The task is to find the share of Te replaced by S that brings the Poisson's ratio of CdTe (zinc blende) to 0.350, within 0.001. Each run is a PBE calculation in CP2K 2026.2. Only the settings 0, 25, 50, 75 and 100 % are open to us.

At 0 %, the first run yields 0.330. The search starts at the edge of the range of settings. That first value is already too low. So every remaining candidate lies on one side. Next comes 50 %. The result is 0.344. A straight line through the last two runs reaches the target at about 71 %. The nearest available setting is 75 %. It gives 0.350. The target was 0.350. This result lies within the tolerance, so we stop after three runs.